We look for a crystal among 12 crystals of space group Pmmm that contain iridium whose mean nearest-neighbour distance is 2.683 Å, to within 0.030 Å. Each candidate is calculated in turn, using PBE in Quantum ESPRESSO.

Below, the candidates are listed with their known mean atomic mass.

| candidate | mean atomic mass (u) |
|---|---|
| Ir2RuWO8 | 66.45 |
| HfIr2WO8 | 72.90 |
| TaCoIrRu | 133.29 |
| TaCoCuIr | 123.91 |
| TaCoRhIr | 133.75 |
| Ni2AuIr | 126.64 |
| FeNiPdIr | 103.29 |
| RhIr | 147.56 |
| HfIrRu2O8 | 58.40 |
| TiAlCoIr | 81.50 |
| TiIr2RuO8 | 55.11 |
| NiIr3Si8 | 71.67 |

For crystals of space group Pmmm that contain iridium, earlier results link the mean atomic mass and the mean nearest-neighbour distance. Where the mean atomic mass is higher, the mean nearest-neighbour distance is mostly larger. This guides the selection.

We start with HfIr2WO8. The calculation gives 2.002 Å.

This is too low. A crystal with a higher mean atomic mass is next: RhIr, with 147.56 u. It gives 2.718 Å.

From a linear estimate through the last two points, the target lies at a mean atomic mass of about 143.91 u. TaCoRhIr, at 133.75 u, comes closest and returns 2.699 Å.

The tolerance is met by this crystal. The search took three runs in total.